**Finding the thickness of a film with (001) faces that gives YN (rock salt) a target electron affinity**

The target is an electron affinity of 2.519 eV for YN (rock salt), within 0.010 eV. We calculate with r2SCAN in VASP 6.6.1 to locate the thickness of a film with (001) faces that gives it. Runs are available at 7.3, 9.7, 12.1 and 14.6 Å and at no other setting.

Our first run uses 9.7 Å and returns 2.600 eV.

Too high so far. Lacking a direction from a single run, we calculate at 7.3 Å and obtain 2.517 eV.

The result lies within the tolerance, which ends the search after two runs.